The question is at which pressure the Fermi velocity of SnTe (CsCl type) comes to 8.017 ×10⁵ m/s to within 0.100 ×10⁵ m/s. It is answered by calculations with r2SCAN in VASP 6.6.1. The protocol allows calculations at 0, 2, 4 and 8 GPa and at no intermediate or further settings.

Starting at 0 GPa, the calculation yields 7.441 ×10⁵ m/s.

Since the result at the extreme setting was already too low, the search continues on the one remaining side with 2 GPa, which gives 8.080 ×10⁵ m/s.

The value is within the tolerance, which ends the search after two runs.